# Searching antimony-doped crystals for a target maximum gap near the Fermi level

We search 12 antimony-doped crystals for a maximum gap near the Fermi level of 1.54 eV within 0.05 eV, calculating each candidate separately with PBE in GPAW.

From earlier calculations, the change in volume per atom of every candidate is known:

| candidate | crystal structure | defect | change in volume (%) |
|---|---|---|---|
| Mg2SiSnN4 | I-4 | Sb-doped, cell of 32 atoms | 4.251 |
| ZnSe | wurtzite | Sb-doped, +2% biaxial strain in the (0001) plane, cell of 36 atoms | 0.772 |
| TiSiC2 | P3m1 | Sb-doped, cell of 32 atoms | 2.547 |
| Ba2NaLiAs2 | P-62m | Sb-doped, cell of 36 atoms | 1.550 |
| SiGe5N8 | I-4 | Sb-doped, cell of 28 atoms | 3.748 |
| SiGeSnN4 | Cm | Sb-doped, cell of 28 atoms | 0.929 |
| SiPbC2 | R3m | Sb-doped, −1% biaxial strain in the (0001) plane, cell of 28 atoms | 0.133 |
| PbSe | rock salt | Sb-doped, cell of 32 atoms | -0.464 |
| CaCdF4 | Pmmn | Sb-doped, cell of 24 atoms | 3.718 |
| Si4SnC5 | I-4m2 | Sb-doped, cell of 50 atoms | -0.140 |
| MgPb2SeS2 | Immm | Sb-doped, cell of 30 atoms | 1.420 |
| Ge3N4 | P6_3/m | Sb-doped, cell of 28 atoms | 3.374 |

The search draws on a trend from earlier results: antimony-doped crystals with a larger change in volume per atom mostly have a larger maximum gap near the Fermi level.

For Sb-doped SiPbC2, the first candidate, the calculation yields 0.57 eV. Too low, so we choose Sb-doped TiSiC2, whose change in volume per atom is larger at 2.547 %. Its result is 0.99 eV. That is too low, so the next candidate has a larger change in volume per atom: Sb-doped SiGe5N8, at 3.748 %. It gives 1.15 eV. To raise the value, the next candidate is Sb-doped Mg2SiSnN4, with a larger change in volume per atom of 4.251 %. It gives 1.51 eV. This crystal reaches the target of 1.54 eV within the tolerance, and the search stops.